**Target change in volume per atom among lanthanum-doped crystals**

The question is which of 11 lanthanum-doped crystals has a change in volume per atom of 4.23 %, within 0.20 %. The change in volume per atom is calculated for one candidate at a time with LDA in VASP.

For reference, distance to the site's neighbours is listed below for all candidates, taken from calculations made earlier.

| candidate | crystal structure | defect | mean distance to neighbours (Å) |
|---|---|---|---|
| SrAlAg2Sb | I4mm | La-doped, cell of 25 atoms | 3.49 |
| Ba2CaIrO6 | Fm-3m | La-doped, cell of 30 atoms | 2.85 |
| MgZn2O3 | Cm | La-doped, cell of 36 atoms | 2.25 |
| Sr2TiRuO6 | P4/mmm | La-doped, cell of 40 atoms | 2.69 |
| BaAlSi | P-6m2 | La-doped, cell of 24 atoms | 3.38 |
| YAg2 | I4/mmm | La-doped, cell of 27 atoms | 3.05 |
| BaNbO3 | P6_3/mmc | La-doped, cell of 30 atoms | 2.89 |
| Zr2SiGeO8 | I-4 | La-doped, cell of 24 atoms | 2.40 |
| ZrO2 | P2_1/c | La-doped, cell of 24 atoms | 2.35 |
| Ba2ScNbO6 | Fm-3m | La-doped, cell of 30 atoms | 2.80 |
| Y2Ni2SiTe | R3m | La-doped, cell of 24 atoms | 2.93 |

The candidates were chosen with the help of a trend seen in earlier results for lanthanum-doped crystals: where the distance to the site's neighbours is larger, the change in volume per atom is mostly smaller. A first calculation for La-doped YAg2 yields 1.54 %. The value lies below the target, and a candidate with a smaller distance to the site's neighbours is taken: La-doped Sr2TiRuO6 (2.69 Å), which gives 0.27 %. The result for La-doped Sr2TiRuO6 moved away from the target, against the rule of thumb, so the distance to the site's neighbours is not all that counts. The search is continued. Since the value is too low, a smaller distance to the site's neighbours is looked for. La-doped MgZn2O3 (2.25 Å) is chosen and gives 4.21 %. This crystal matches the target of 4.23 % within the tolerance and is taken as the result of the search.